Using GPAW 26.7.0 with PBE0@PBE, we search for the biaxial strain in its plane that gives BiSbTeSe2 (single layer) a band gap of 1.916 eV, accepting any result within 0.010 eV of this value. As a preliminary step, the crystal structures had been relaxed with r2SCAN, and these structures were then used unchanged. Only the settings -2, -1, 0, +1 and +2 % are admissible in the runs, which means that the search proceeds over these values alone.

At -1 %, the starting point of the search, the result is 1.972 eV. The first value is above the target, and to learn which direction to take, we perform a second run at +1 %, where the result is 1.859 eV. Drawing a straight line through the two most recent results, we estimate that the target is reached near 0.0 %. We therefore run at 0 %, the closest available setting, and obtain 1.915 eV. Since this falls inside the tolerance, the search ends, after three runs in total.

Below, the runs are listed one by one in the order in which they were made.

```
strain (%)  band gap (eV)
-1                  1.972
1                   1.859
0                   1.915
```